The pressure needed for a chosen density in CaTi2PbO6 (P4/mmm)

For CaTi2PbO6 (P4/mmm), which pressure brings the density to 6.30 g/cm³, within 0.01 g/cm³? We calculate it with PBEsol, using Quantum ESPRESSO. The settings we can actually compute are 0, 2, 4 and 8 GPa, and no others.

We start at 0 GPa and get 6.23 g/cm³.

The value so far is too low. Since pressure raises the density, the next setting to try is 2 GPa, and it gives 6.30 g/cm³.

The result matches 6.30 g/cm³ within the tolerance, which ends the search after two runs.